Calculations with WC in Elk are used to find the pressure at which the band gap of SrSe (rock salt) comes to 1.657 eV, to within 0.020 eV. All calculations used structures that had previously been relaxed with PBEsol. Calculations are available only at 0, 2, 4 and 8 GPa.

Initially, a run is made at 0 GPa. It returns 2.033 eV. A value that is too high at the very edge of the range leaves only one direction open. Accordingly, 2 GPa is tried next, with a result of 1.931 eV.

On a linear estimate from the last two points, the target would be met at about 7.4 GPa. A run at 8 GPa, the nearest setting available, gives 1.668 eV. The value is thus close enough to the target of 1.657 eV, and the search concludes.